Selection by band gap among crystals of four elements

Of 12 crystals of four elements, the one whose band gap equals 2.367 eV to within 0.100 eV is to be identified. Calculations are done singly, with mBJ using VASP. The crystal structures were relaxed beforehand with r2SCAN. The mean atomic mass of each candidate, known beforehand, is given in the table below.

| candidate | mean atomic mass (u) |
|---|---|
| LaLuY2O6 (Pm) | 58.77 |
| La2Y2Al2O9 (P3m1) | 43.57 |
| LaPb2BiO6 (R-3) | 85.83 |
| SnPbTeSe (P4/mmm) | 133.12 |
| Ba2LaRuO6 (P-1) | 61.06 |
| La2ScAlO6 (C2/m) | 44.58 |
| Cs2TeI3Cl3 (Fmm2) | 97.83 |
| ZnGe2SnO7 (C2) | 40.12 |
| MgGaInO4 (R3m) | 38.98 |
| Zn3HgSeS3 (R3m) | 71.49 |
| HfSn2Pb3O9 (Cmmm) | 78.77 |
| ZnAu2GeS4 (I-42m) | 82.52 |

Earlier results for crystals of four elements show that those with a higher mean atomic mass mostly have a smaller band gap. This trend guides the choice of candidates here.

The first calculation, for SnPbTeSe, yielded 0.000 eV. Too low. Following the rule of thumb, LaPb2BiO6 was chosen next for its lower mean atomic mass of 85.83 u, and it gave 2.396 eV. The result matches the target of 2.367 eV, so this is the crystal that was looked for. The search took two runs.